Which of 11 crystals of 5 elements has a formation energy of -3.016 eV/atom, within 0.100 eV/atom? The formation energy is calculated with PBEsol in VASP 6.6.1, one candidate at a time. The table lists the volume per atom of each candidate, taken from earlier calculations.

```
candidate	structure	volume per atom (Å³)
InAgAuBSe4	I-4	22.73
Al3GaIn2Sb2As4	Cm	26.52
Al4Cu4TeSe3S4	P1	20.25
SrZrTiPbO6	P4mm	13.18
BaMgHfTiO6	F-43m	12.78
Ta3Nb2VAsP5	Cm	15.35
NaLaZrHfO6	Cm	13.20
NaLaTaAlO6	F-43m	11.42
KLaHfTiO6	Pm	12.78
NaTiSnBiO6	R3	12.24
CsRbAl2BrCl5	Imm2	28.27
```

For crystals of 5 elements, earlier results indicate that the formation energy is mostly higher where the volume per atom is larger. This serves as a guide.

1. The search starts with Al3GaIn2Sb2As4, which gives -0.232 eV/atom.
2. Since the value is too high, the search moves to a smaller volume per atom. BaMgHfTiO6, with 12.78 Å³, gives -2.992 eV/atom.

This crystal is the one sought, and the search ends.